Which biaxial strain in the (010) plane brings PdPt3Si3Ge (Pm) to the desired mean nearest-neighbour distance

At which biaxial strain in the (010) plane does the mean nearest-neighbour distance of PdPt3Si3Ge (Pm) reach 2.4362 Å, within 0.0005 Å? To answer this I ran calculations with r2SCAN in VASP 6.6.1. As it stands, we can compute results at -0.5, 0, +0.5 and +1 % and at no other settings.

At 0 %, the first calculation gave 2.4300 Å. It is known that stretching a crystal usually moves its atoms apart. As the value was too low, the next run used +0.5 %, and the result was 2.4331 Å.

A linear estimate from the last two runs places the target at about +1.00 %. I ran the nearest available setting, +1 %, and obtained 2.4364 Å. With this result the target is met within the tolerance, after three runs.